### Finding the strain along [001] under uniaxial stress at which GaInO3 (Cm) reaches a set transverse strain

For GaInO3 (Cm) I look for the strain along [001] under uniaxial stress that brings the transverse strain to −0.7 %, give or take 0.1 %, using PBEsol in the unnamed code. Runs are possible at -1.6, -0.8, +0.8 and +1.6 % only, so I have to work with those points.

The first setting I try is −1.6 %. Result: 0.9 %.

The value so far is too high. Since a crystal that is stretched in one direction usually shrinks across it, I moved to +0.8 %, which gives −0.4 %.

Taking the last two points as a straight line puts the target at roughly +1.35 %, so I go to +1.6 %, the nearest setting. It gives −0.7 %.

That is inside the tolerance, and I need no further runs.

I list the runs above again in the table, in the order in which they were made.

| strain (%) | transverse strain (%) |
|---|---|
| −1.6 | 0.9 |
| 0.8 | −0.4 |
| 1.6 | −0.7 |